Finding the biaxial strain in the (001) plane that gives ZrHf2SiO8 (I-4m2) a chosen band gap

The target is a band gap of 4.328 eV for ZrHf2SiO8 (I-4m2), within 0.009 eV, and the variable to adjust is the biaxial strain in the (001) plane. Each run was a calculation with vdW-DF-cx in VASP 6.6.1. Before these calculations, the structures were relaxed using a different method, PBEsol. The calculations were limited to the settings -1.5, -0.75, 0, +0.75 and +1.5 %. Any answer therefore refers to one of these values rather than to a point in between.

The search began with a run at −1.5 %, giving 4.153 eV. The first run used the setting at one end of the available range, and the value it gave was too low. This meant that only the settings on one side of it were left to try, so the next run used 0 %, which gave 4.257 eV.

A straight line through the last two runs reaches the target at about +1.02 %. The nearest available setting is +0.75 %, which gives 4.296 eV. The last two runs, joined by a straight line, point to about +1.37 %. At +1.5 %, the closest setting to that, the value is 4.325 eV. This is within the tolerance, so the search ended here.

The table below lists all of the runs described above, in the order in which they were carried out.

```
strain (%)  band gap (eV)
−1.5                4.153
0                   4.257
0.75                4.296
1.5                 4.325
```